The question is at which strain along [100] under uniaxial stress the volume per atom of Fe7Ni (C2/m) reaches 11.61 Å³, within 0.01 Å³. We answer it with PBE calculations in GPAW. No settings other than -0.8, 0, +0.8 and +1.6 % can be used for a run.

The first run, at 0 %, gives 11.66 Å³. Known from physics: stretching a crystal usually gives it more volume. With the current value too high, the search moves to -0.8 % and obtains 11.61 Å³. The result is within the tolerance, which completes the search. In total we made two runs.